**Maximum zone-centre phonon frequency without LO shift of CdHgS2 (P-4m2) as a function of shear strain between [110] and [001]**

The aim was to find the shear strain between [110] and [001] for which the maximum zone-centre phonon frequency without LO shift of CdHgS2 (P-4m2) equals 270.71 cm⁻¹ within 2.00 cm⁻¹. All runs used CHGNet 0.3.0+D3(BJ) in the chgnet package. Calculations are available only at the following settings: 0, +2.25, +4.5 and +6.75 %.

An initial calculation at 0 % yields 319.12 cm⁻¹. The first run used the extreme setting and returned a value that was too high. This left settings on a single side of it, of which +2.25 % was tried next. The result was 303.49 cm⁻¹.

A linear estimate from the last two results places the target near +7.0 %. At the closest available setting, +6.75 %, we obtain 272.02 cm⁻¹. This lies within the tolerance of the target value, and the search therefore stops here.

For reference, all calculations are collected below in the sequence in which they were carried out.

<table>
<tr><th>strain (%)</th><th>max. phonon at Γ, no LO shift (cm⁻¹)</th></tr>
<tr><td>0</td><td>319.12</td></tr>
<tr><td>2.25</td><td>303.49</td></tr>
<tr><td>6.75</td><td>272.02</td></tr>
</table>